At what strain along [110] under uniaxial stress does the volume per atom of TiAlIrRu (P4mm) reach 14.114 Å³, within 0.010 Å³? Calculations with r2SCAN in GPAW 26.7.0 answer the question. Runs were possible at a fixed set of values, namely -1, 0, +1 and +2 %.

The first run, at 0 %, gives 14.041 Å³. The value stands too low at this point. Because stretching a crystal usually gives it more volume, the right move is clear. The search goes to +2 %. There it finds 14.187 Å³. A straight line through the last two runs reaches the target at about +1.0 %. The nearest available setting is +1 %, which gives 14.113 Å³. The value falls within the tolerance. With three runs, the search is complete.